Among 13 crystals of space group Pm-3m, one with a volume per atom of 13.7 Å³ within 0.6 Å³ is sought. Candidates are calculated one after another using PET-OMat-S in UPET. The table below lists the candidates together with their known mean atomic mass.

```
candidate,mean atomic mass (u)
IrCo3C,76.21
Hg3PbS4,117.15
CaCd3F8,44.11
Mn4N,46.75
La3YN4,70.21
Sc4CN3,29.23
Mg3ZnTe4,81.09
Li3VTe4,72.77
LaB6,29.11
Mg3AsH3,21.55
ScRu3C,72.04
BaCd3Se4,98.81
Hf3SiN4,77.45
```

For crystals of space group Pm-3m, previous results show a larger volume per atom in most cases where the mean atomic mass is higher. This relation directs the search. The initial calculation, for LaB6, yields 10.2 Å³. The value lies below the target. The search therefore moves to CaCd3F8, with a higher mean atomic mass of 44.11 u, and obtains 13.9 Å³. The result matches the target of 13.7 Å³ within the tolerance, so this is the crystal that was looked for.